Let's search 10 crystals of space group I4/mmm for one whose density of states near the Fermi level comes to 1.003 states/eV per atom, within 0.040 states/eV per atom, calculating one candidate at a time with r2SCAN in the unnamed plane-wave code. For the structures, we used ones already relaxed with PBE, a separate method from the one used here.

Already known for each candidate is its mean atomic mass, shown below.

\begin{tabular}{lr}
\hline
candidate & mean atomic mass (u) \\
\hline
Ni2Pt & 104 \\
CoNi2Si6 & 38 \\
TiNb4N5 & 49 \\
LaMnBiAs & 119 \\
PrPd2Sb2 & 119 \\
ScAg2 & 87 \\
Co2NiSi6 & 38 \\
PrNi2Sb2 & 100 \\
ZrGa3 & 75 \\
SmHfSi & 119 \\
\hline
\end{tabular}

Here is what guides the choice: among crystals of space group I4/mmm, a higher mean atomic mass mostly goes with a higher density of states near the Fermi level, going by earlier results. The search opens with TiNb4N5, with a density of states near the Fermi level of 0.431 states/eV per atom. The result lies below the target. The next candidate therefore has a higher mean atomic mass, namely ScAg2 at 87 u, and gives 0.383 states/eV per atom. Here the rule of thumb fails, since ScAg2 ends up further from the target, so something besides the mean atomic mass plays a part. We need to bring the value up, so the next crystal should have a higher mean atomic mass. We pick LaMnBiAs (119 u) and get 1.027 states/eV per atom. Here we have it: this crystal is the one we wanted.